Exercise: which of 12 crystals that contain phosphorus has a volume per atom of 19.9 Å³, within 0.3 Å³? The volume per atom is calculated with PBE in the unnamed code, one candidate at a time.

The candidates, with their known mean atomic mass:

| candidate | structure | mean atomic mass (u) |
|---|---|---|
| Ga4As3P | I-42m | 66.83 |
| Si4P | P-6m2 | 28.66 |
| InP | Pm-3m | 72.90 |
| B5P | P3m1 | 14.17 |
| Al3TlP4 | Pm | 51.15 |
| GaP2 | Pa-3 | 43.89 |
| GaInP2 | Immm | 61.62 |
| BP | P4_132 | 20.89 |
| In3P | P6/mmm | 93.86 |
| Ga4AsP3 | Amm2 | 55.84 |
| BiP | zinc blende | 119.98 |
| AlGa5P6 | P31m | 46.79 |

Earlier results for crystals that contain phosphorus show mean atomic mass and volume per atom mostly rising together: a higher mean atomic mass, a larger volume per atom. The next candidate is chosen accordingly.

1. The first candidate is BiP, with a volume per atom of 34.4 Å³.
2. This is too high, so a crystal with a lower mean atomic mass comes next: GaP2, with a mean atomic mass of 43.89 u. It gives 18.2 Å³.
3. A straight line through the last two results puts the target at a mean atomic mass of about 51.87 u. Of the crystals left, Al3TlP4 comes nearest (51.15 u), and it gives 22.5 Å³.
4. A linear estimate places the target at about 46.76 u in mean atomic mass. Of the remaining crystals, AlGa5P6 (46.79 u) is nearest. Result: 20.9 Å³.

After four runs, the search for 19.9 Å³ stops without a match. The results and the search rule require a mean atomic mass between 43.89 u and 46.79 u, and none of the remaining candidates lies in that interval. The nearest value found was 20.9 Å³, for AlGa5P6.